Our question concerns CaS (rock salt): for which pressure is its volume per atom equal to 22.0 Å³, within a tolerance of 0.1 Å³? We answer it by calculation, using CP2K 2026.2 with PBE+D3(BJ). It should be kept in mind that runs are possible at 0, 1, 2 and 4 GPa and at no other settings.

To begin with, we try 4 GPa, and the result is 21.1 Å³. Our result is too low, and we use what is known to decide the next step. As pressure lowers the volume per atom, the appropriate setting is 2 GPa. With it we obtain 21.7 Å³. The last two runs define a straight line, which crosses the target at approximately 1.0 GPa. At the nearest available setting, 1 GPa, we obtain 22.0 Å³. The value of 22.0 Å³ at 1 GPa lies within the tolerance of the target, 22.0 Å³, so no further runs are required. The search took three runs.